The question was which of 12 phosphorus-doped crystals had a substitution energy of 3.4 eV, within 0.3 eV. We calculated the substitution energy one candidate at a time, with PBEsol in VASP.

The table shows the change in volume per atom of the candidates, as found in earlier calculations.

| candidate | crystal structure | defect | change in volume (%) |
|---|---|---|---|
| Ta4N5 | I4/m | P-doped, cell of 36 atoms | 2.82 |
| Al2In3As5 | Cm | P-doped, cell of 30 atoms | -0.72 |
| Si2Ge | P-3m1 | P-doped, +1% biaxial strain in the (0001) plane, cell of 24 atoms | -1.44 |
| YNbSi2O8 | I-4 | P-doped, cell of 24 atoms | 10.84 |
| Si9Ge | Imm2 | P-doped, cell of 30 atoms | -0.92 |
| C | diamond | P-doped, cell of 32 atoms | 4.64 |
| AuSb2 | Pa-3 | P-doped, cell of 24 atoms | -1.96 |
| HfZn2O4 | spinel | P-doped, cell of 28 atoms | 3.27 |
| Mg3Zn2O5 | R-3m | P-doped, cell of 40 atoms | 4.55 |
| NbSi2BiO8 | I-4m2 | P-doped, cell of 36 atoms | 3.71 |
| MgZnTe2 | P3m1 | P-doped, cell of 36 atoms | -1.87 |
| TaWN2 | P-6m2 | P-doped, cell of 36 atoms | 2.69 |

The choice followed earlier results for phosphorus-doped crystals. In these, the substitution energy was mostly higher where the change in volume per atom was larger. First came P-doped Si2Ge. Its substitution energy was 0.3 eV. Below the target. A crystal with a larger change in volume per atom was needed. We took P-doped TaWN2 (2.69 %), which gave 2.1 eV. The linear estimate gave a change in volume per atom of about 5.67 %. P-doped C, at 4.64 %, was the nearest candidate left. Its result was 6.0 eV. A straight line through the last two results put the target at a change in volume per atom of about 3.34 %. Of the crystals left, P-doped HfZn2O4 came nearest, with 3.27 %. It gave 5.5 eV. Above the target. A crystal with a smaller change in volume per atom was needed. We took P-doped Ta4N5 (2.82 %), which gave 3.5 eV. This was the crystal we were looking for. The search stopped.